We look for the biaxial strain in the (001) plane that brings the band gap of Ga2In4As3P3 (Cm) to 0.253 eV, to within 0.004 eV, calculating with optB86b-vdW in VASP. Before these calculations, the structures were relaxed with a different method, PBEsol. Calculations were possible only at -1.5, -1, -0.5 and 0 %.

The search begins at -1 %, with a result of 0.265 eV. Since the value is too high and one run leaves the direction open, we add a run at 0 %, giving 0.181 eV. The target lies between the results at -1 % and 0 %, so we try -0.5 %, which lies between them. It gives 0.252 eV. Since the result now agrees with the target within the tolerance, no further runs are needed.